## Minimum direct gap across crystals that contain silicon: search for a target value

Which of 15 crystals that contain silicon has a minimum direct gap of 3.404 eV, within 0.200 eV? The minimum direct gap is calculated with PBEsol in SIESTA, one candidate at a time. Each candidate's formation energy, known from earlier calculations, is shown in the table.

| candidate | formation energy (eV/atom) |
|---|---|
| ZnSi2O5 (Cmcm) | -2.3235 |
| Si4Ge5Sn (Cm) | 0.0425 |
| Ca2SiO4 (I4/mmm) | -3.1475 |
| Y4SiO8 (C2/m) | -3.3654 |
| LaNbSi2O8 (I-4m2) | -2.8531 |
| SiGe4 (I-4m2) | 0.0127 |
| CdAu2SiS4 (I-42m) | -0.2961 |
| Ti5Pt5Si2Ge3 (R3m) | -0.9000 |
| SiGe (wurtzite) | 0.0340 |
| SiGe2SnO8 (Cmm2) | -1.8564 |
| MgSiN2 (R3m) | -1.0869 |
| HfSiSnO6 (P1) | -2.4660 |
| Si3Ge2SnN8 (Pm) | -0.6466 |
| Si2GeSnO8 (P2/m) | -2.1136 |
| Zr2SiSnO8 (Amm2) | -2.7125 |

Among crystals that contain silicon, earlier results show that a higher formation energy mostly goes with a smaller minimum direct gap, and the choice follows this. With Si2GeSnO8 as the starting point, the result is 1.965 eV. Below target, so the search moves to a lower formation energy: Y4SiO8 at -3.3654 eV/atom gives 3.490 eV. This crystal is the one sought, matching 3.404 eV. The search ends after two runs.